For TiO2 (I4_1/amd), the task is to find the strain along [110] under uniaxial stress at which the band gap equals 3.480 eV to within 0.008 eV. The runs below are HSEsol calculations done in VASP 6.6.1. The crystal structures were relaxed beforehand with PBEsol, a different method from the one used for these calculations. Calculations are available at -2, -1, 0, +1 and +2 % and at no other settings.

We start at 0 %. This gives 3.536 eV.

We are above the target, but one run cannot tell us the direction. A second run at +2 % gives 3.459 eV.

The last two runs define a straight line, which crosses the target at about +1.5 %. At +1 %, the nearest available setting, the result is 3.498 eV.

Neither +1 % nor +2 % gives a result within the tolerance, although 3.480 eV lies between their results and no setting exists between them. Of the two, +1 % is closer, with 3.498 eV. If we draw a straight line between the two results, it meets the target at about +1.5 %.